Searching crystals that contain niobium for one with a wanted longitudinal speed of sound

I looked for a crystal with a longitudinal speed of sound of 5.552 km/s, within 0.070 km/s, among 10 crystals that contain niobium, working through them one at a time with PET-OMat-S in UPET. For every candidate the mean atomic mass was already available, as the table below shows.

| candidate | mean atomic mass (u) |
|---|---|
| TaNbMo3 (R3m) | 112 |
| Nb3VO8 (Cmmm) | 38 |
| Zr2Nb3C2N3 (R3m) | 53 |
| TaNb3AsP3 (Cm) | 78 |
| Hf2TaNbC4 (C2/m) | 85 |
| Nb2AgRu3 (R-3m) | 99 |
| Ti2TaNbSi8 (Pmm2) | 50 |
| NbRuN2 (P2/m) | 55 |
| TaNb5C6 (Amm2) | 60 |
| ZrNb2PdSi4 (Pm) | 62 |

Among crystals that contain niobium, a higher mean atomic mass has mostly gone with a lower longitudinal speed of sound in earlier results, which helped decide which candidate to try.

1. The first candidate was Ti2TaNbSi8, with a longitudinal speed of sound of 6.715 km/s.
2. To bring the value down, the next candidate needed a higher mean atomic mass, so I took Hf2TaNbC4 (85 u), which gave 6.538 km/s.
3. Since the result was above the target, I moved to TaNbMo3, with a higher mean atomic mass of 112 u, and got 5.472 km/s.
4. To bring the value up, the next candidate needed a lower mean atomic mass, so I took Nb2AgRu3 (99 u), which gave 5.577 km/s.

That makes this crystal the one being looked for, and the search stops here.